**Screening crystals with the rock-salt structure for a target lattice parameter a**

Using PBEsol in CP2K 2026.2, we calculate the lattice parameter a of 11 crystals with the rock-salt structure one by one until we find a lattice parameter a of 6.22 Å within 0.08 Å.

The table lists the mean atomic mass of the candidates, which is known in advance.

```
candidate  mean atomic mass (u)
NbC                          52
LuBi                        192
VC                           31
RbBr                         83
PbS                         120
TaC                          96
CdO                          64
CoSe                         69
BiSe                        144
WN                           99
SnSe                         99
```

In earlier work on crystals with the rock-salt structure, crystals with a higher mean atomic mass mostly had a larger lattice parameter a. We rely on this trend, within crystals with the rock-salt structure, to pick the next candidate. Our first candidate, CoSe, gives 4.88 Å. As the value falls short of the target, the next candidate is chosen with a higher mean atomic mass. This is PbS (120 u), which yields 5.96 Å. A linear estimate from the last two points suggests a mean atomic mass near 132 u. The closest remaining candidate is BiSe, at 144 u, which gives 6.13 Å. With the value too low, the next choice is LuBi, which has a higher mean atomic mass of 192 u and gives 6.18 Å. After four runs, LuBi gives 6.18 Å and meets the target, so we stop.